At which share of Ti replaced by W does the formation energy of Ti3Se5S (single layer) come to -0.7262 eV/atom, within 0.0200 eV/atom? This question is addressed by PBE calculations performed with VASP. Runs are available exclusively at 0, 33.3, 66.7 and 100 %, and no intermediate settings were examined.

A first run is performed at 100 % and gives -0.5971 eV/atom. The starting setting lay at the end of the available range and produced a value that was too high. Only settings on one side are thus admissible, and 66.7 %, tested next, gives -0.7150 eV/atom. This value meets the target within the tolerance, and no further calculations are required.